The task is to find a crystal with a band gap of 1.34 eV, within 0.10 eV, among 14 crystals that contain tellurium. Calculations run one by one with PBEsol0 in VASP. Relaxation of the structures preceded these runs and used r2SCAN. Known mean atomic mass of each candidate:

| candidate | structure | mean atomic mass (u) |
|---|---|---|
| AgInTe2 | I-42d | 119.47 |
| Cd5TeSe4 | I-4m2 | 100.55 |
| LiAuTe4 | P2/c | 119.05 |
| Mg4TeSe3 | Pm-3m | 57.72 |
| TaNbTe8 | P422 | 129.47 |
| Sc2TeS2 | Immm | 56.33 |
| CdPbTeSe | R3m | 131.55 |
| InCuTe2 | I-42d | 108.39 |
| CdCu2GeTe4 | I-42m | 102.82 |
| LiInTe2 | I-42d | 94.24 |
| Zn5TeSe4 | I-4m2 | 77.04 |
| TaTe4 | P4/mcc | 138.27 |
| SnPb2Te2Se | Imm2 | 144.55 |
| HgPbTeSe | R3m | 153.59 |

For crystals that contain tellurium, earlier results link mean atomic mass and band gap. A higher mean atomic mass mostly means a smaller band gap. The next candidate is chosen on that basis. Candidate 1 is LiInTe2. The calculated band gap is 2.77 eV. That is too high. Next comes a crystal with a higher mean atomic mass: SnPb2Te2Se, at 144.55 u. It gives 1.10 eV. Drawing a straight line through the last two results gives a mean atomic mass of about 137.32 u. TaTe4, at 138.27 u, is the nearest candidate left. Its result is 0.00 eV. Unexpected: TaTe4 ends up further from the target. The mean atomic mass is not the whole story. The search continues. Since the value is too low, we choose Cd5TeSe4, with a lower mean atomic mass of 100.55 u. The calculation gives 1.77 eV. By a straight line through the last two points, the target lies at a mean atomic mass of about 109.71 u. The next pick is InCuTe2 (108.39 u), which gives 1.45 eV. A straight line through the last two results puts the target at a mean atomic mass of about 111.08 u. LiAuTe4 comes nearest among those left, at 119.05 u. It gives 1.29 eV. The target was 1.34 eV. This crystal meets it. No further candidates are needed.